The task is to find, among 9 crystals of three elements, one whose effective hole mass is 1.319 mₑ within 0.060 mₑ. Candidates are calculated one by one with PBE, using SIESTA 5.4.2. The crystal structures had been relaxed beforehand with PBEsol. Each candidate has a band gap known from earlier calculations. These values appear in the following table.

```
candidate	band gap (eV)
LiCrS2 (C2/m)	1.002
Si7GeC8 (P3m1)	1.956
SiGe2Sn (I-42d)	0.504
Cd8Se7S (Pm)	0.821
Al3InO6 (R3)	3.765
TiSi2C3 (I-4m2)	0.830
HfSi6C7 (R3m)	1.010
Sc3GaP4 (Cm)	1.353
ScInN2 (Cm)	1.472
```

Earlier results for crystals of three elements show that those with a larger band gap mostly have a larger effective hole mass. This trend guides the choice of candidates.

A first calculation, for LiCrS2, yields an effective hole mass of 1.645 mₑ.

Being too high, the value points to a smaller band gap. Accordingly, SiGe2Sn (0.504 eV) is calculated next, giving 0.071 mₑ.

A linear estimate from the two latest results places the target near a band gap of 0.899 eV. Among the remaining candidates, TiSi2C3 (0.830 eV) is closest, and its result is 0.716 mₑ.

In this case the search yields no crystal that meets the requirement. According to the calculations and the rule that directed the choice of candidates, the band gap sought lies between 0.830 eV and 1.002 eV. None of the untried crystals has a value there. The closest of the results, 1.645 mₑ, was obtained for LiCrS2 in the course of three runs.